Which thickness of a film with (11-20) faces brings the surface energy of MgSiN2 (R3m) to 0.87 J/m² within 0.02 J/m²? Runs with PBE in VASP answer this. The available settings are 4.6, 6.2, 7.7 and 9.3 Å. No other settings can be run.

We start at 6.2 Å. The result is 0.99 J/m².

The value is too high, but the direction is not yet known. A second run at 4.6 Å gives 1.25 J/m².

This step moved away from the target. A run at 7.7 Å, on the opposite side, gives 0.96 J/m².

Still short of the target. We go on to 9.3 Å, which gives 0.87 J/m².

This lies within the tolerance of the target. The search took four runs.